## Finding a match for a given ionisation energy in films that contain aluminium

Task: find which of 8 films that contain aluminium has an ionisation energy of 6.904 eV, within 0.030 eV. The ionisation energy is calculated for one candidate at a time, with r2SCAN+D4 in VASP. Before these calculations, the structures were relaxed with PBEsol. The table lists the band gap for each candidate, from earlier calculations.

| candidate | crystal structure | film | band gap (eV) |
|---|---|---|---|
| Al2AsP(11-20) | R3m | 9.9 Å | 1.2 |
| Al4C3(11-20) | R-3m | 8.3 Å | 1.2 |
| LiAlO2(11-20) | R-3m | 4.2 Å | 3.1 |
| Al2O3(001) | C2/m | 5.5 Å | 3.8 |
| Al3InN4(11-20) | P3m1 | 8.0 Å | 1.8 |
| InAlSb2(11-20) | P3m1 | 6.7 Å | 0.7 |
| AlGa4Sb5(11-20) | R3m | 8.7 Å | 0.8 |
| Al2GaInN4(010) | Cm | 8.1 Å | 1.8 |

For films that contain aluminium, earlier results show a trend: those with a larger band gap mostly have a higher ionisation energy. The search uses this.

Start: Al2AsP(11-20), with an ionisation energy of 5.771 eV.

Too low. Next is a crystal with a larger band gap: LiAlO2(11-20), at 3.1 eV. It gives 5.472 eV.

The result for LiAlO2(11-20) moved away from the target, against the rule of thumb. The band gap does not decide alone. The search continues. Since the value is too low, the next candidate should have a larger band gap. We take Al2O3(001) (3.8 eV) and find 6.897 eV.

That matches the target of 6.904 eV. This is the crystal sought.